What thickness of a film with (110) faces gives GaSb (zinc blende) the wanted ionisation energy

Aim of these runs: find the thickness of a film with (110) faces at which the ionisation energy of GaSb (zinc blende) comes to 4.531 eV within 0.020 eV. Method: WC, program: GPAW. Structure relaxation was done earlier, with LDA. The settings available to me are 4.3, 8.6, 12.8 and 17.1 Å, and no others.

Starting point: 4.3 Å, giving 4.824 eV. The first run already sat at an end of the available settings and gave a value that is too high. Only one direction is left to try. I took 12.8 Å, which gives 4.482 eV. The target lies between the results at 4.3 Å and 12.8 Å, so I run 8.6 Å next, between the two. Result: 4.536 eV. That is inside the tolerance, and I need no further runs.